A target electron affinity among films with (001) faces that contain oxygen

This section looks for a crystal among 12 films with (001) faces that contain oxygen whose electron affinity is 4.59 eV, give or take 0.10 eV. Candidates are calculated one by one with LDA in VASP. The crystal structures had been relaxed beforehand with PBE.

From earlier calculations, we have the following values of band gap for the candidates.

| candidate | crystal structure | film | band gap (eV) |
|---|---|---|---|
| MgGeO3(001) | C2/m | 11.8 Å | 2.41 |
| Zr3HfO8(001) | Immm | 10.4 Å | 2.54 |
| WPbO4(001) | I4_1/a | 12.3 Å | 3.23 |
| ZrGeO4(001) | I4_1/a | 10.7 Å | 3.53 |
| ZrHfO4(001) | P2_1/c | 10.8 Å | 3.41 |
| ScGaO3(001) | C2/m | 11.7 Å | 2.36 |
| Ti3S2O4(001) | – | 9 Å, S at the surface | 0.55 |
| ZrO2(001) | P2_1/c | 8.0 Å | 3.80 |
| La4Y2O9(001) | C2/m | 8.8 Å | 3.52 |
| Ga2O3(001) | C2/m | 11.4 Å | 0.91 |
| BaO2(001) | I4/mmm | 3.5 Å | 2.55 |
| HfO2(001) | Pbca | 5.1 Å | 3.00 |

Earlier work on films with (001) faces that contain oxygen suggests a helpful rule for them: where the band gap is larger, the electron affinity is mostly smaller. This guides the choice. Starting with ZrO2(001), the calculation gives 3.66 eV. The value falls short, so we move to HfO2(001), with a smaller band gap of 3.00 eV, and obtain 4.64 eV. This crystal fits the target of 4.59 eV, which ends the search.